Finding a given transverse speed of sound within crystals of three elements

Target: a transverse speed of sound of 2.35 km/s, within 0.09 km/s. Candidates: 12 crystals of three elements. Method: MACE-MPA-0 in MACE 0.3.16, one candidate per run. From earlier calculations, the candidates have the following volumes per atom:

```
candidate             volume per atom (Å³)
ZrNb5C6 (C2/m)                        11.7
CoCu3Sb2 (P4mm)                       15.6
Ti3AlCo4 (Im-3m)                      12.7
LaIn2Sn (P4/mmm)                      27.5
Hf2GeN4 (P2_1/m)                      14.7
Re3MoO12 (Pmmm)                       13.8
ScSbO4 (Cmmm)                         12.3
GaWP (C2)                             14.3
MoAsP (Cmc2_1)                        15.6
Hf3Cr2Al3 (P6_3/mcm)                  16.9
Ni6WMo (P-6m2)                        12.0
SiGeSn2 (P2_1/m)                      28.1
```

Within crystals of three elements, earlier results indicate that the transverse speed of sound is mostly lower where the volume per atom is larger. This guides which candidate comes next. The search starts with LaIn2Sn, which gives 1.96 km/s. The value falls short of the target, which points to a smaller volume per atom. CoCu3Sb2, with 15.6 Å³, gives 1.95 km/s. The result for CoCu3Sb2 moved away from the target, against the rule of thumb, so the volume per atom is not all that counts. The search goes on. Since the result lies below the target, Re3MoO12 comes next, with a smaller volume per atom of 13.8 Å³. Its value is 4.13 km/s. Too high, so the search moves to a larger volume per atom and takes Hf2GeN4 (14.7 Å³), which yields 2.35 km/s. With this result, the crystal sought is found after four runs.